Problem: which of the 12 crystals of space group P-3m1 has a net spin moment per atom of 0.63 μB, to within 0.04 μB? The net spin moment per atom is calculated with PBE in the unnamed plane-wave code, one candidate at a time.

We begin with the mean nearest-neighbour distance of each candidate, known from earlier calculations.

```
candidate     mean nearest-neighbour distance (Å)
AlNi3                                       2.470
Mn3Ga2Co6Sb                                 2.469
Fe3Ni2Ir4Si3                                2.433
Mn2CoO3                                     2.180
Cr2NiO3                                     2.099
Rb2RuF6                                     2.194
HfCdCu2O4                                   1.907
NbMnP2                                      2.395
CdCu2GeO4                                   1.901
Fe3Ni2Pd4Si3                                2.438
Pr2O3                                       2.376
MnPtTe2                                     2.832
```

In earlier results for crystals of space group P-3m1, the mean nearest-neighbour distance and net spin moment per atom mostly rise together, a larger mean nearest-neighbour distance going with a larger net spin moment per atom. This shapes the choice.

First, Fe3Ni2Pd4Si3: 0.81 μB.

The result is too high, so a crystal with a smaller mean nearest-neighbour distance comes next: Pr2O3, with a mean nearest-neighbour distance of 2.376 Å. It gives 0.80 μB.

The value is too high. Moving to a smaller mean nearest-neighbour distance, Rb2RuF6 (2.194 Å) gives 0.22 μB.

Result: no crystal found. On the evidence so far and the rule behind the search, the mean nearest-neighbour distance of the crystal sought is expected to lie between 2.194 Å and 2.376 Å. The remaining candidates all fall outside this range. For reference, the closest value was 0.80 μB, obtained for Pr2O3.